### Finding the pressure that gives TiWN2 (R-3m) a chosen Fermi velocity

We seek the pressure at which TiWN2 (R-3m) has a Fermi velocity of 6.022 ×10⁵ m/s, within 0.006 ×10⁵ m/s. The calculations use PBE in VASP. We can run the calculation at 0, 1.5, 3 and 6 GPa, and at no other setting.

A run at 0 GPa comes first. It returns 5.991 ×10⁵ m/s.
An extreme setting was tried first. The value there is too low. Only one direction is left open. Setting 3 GPa is run next. It yields 6.056 ×10⁵ m/s.
From the last two runs, a straight line gives about 1.4 GPa. We take 1.5 GPa, the nearest setting. It returns 6.024 ×10⁵ m/s.
That lies within the tolerance. The search took three runs.

Below is the complete list of runs, in the order in which they were done.

\begin{tabular}{lr}
\hline
pressure (GPa) & mean Fermi velocity (×10⁵ m/s) \\
\hline
0 & 5.991 \\
3 & 6.056 \\
1.5 & 6.024 \\
\hline
\end{tabular}